Finding the biaxial strain in the (100) plane that gives Ta2NbWMo2 (Cmm2) a target mean nearest-neighbour distance

At which biaxial strain in the (100) plane does the mean nearest-neighbour distance of Ta2NbWMo2 (Cmm2) reach 2.756 Å, within 0.001 Å? You answer this with PBEsol calculations in the unnamed code. You can run the calculation only at -1, -0.5, 0, +0.5 and +1 %.

You start at 0 % and obtain 2.745 Å. So far the result is too low. We know that stretching a crystal usually moves its atoms apart. This tells us which side to search, and the next run uses +1 %, which gives 2.756 Å. With 2.756 Å at +1 %, the target is met, and the search ends after two runs.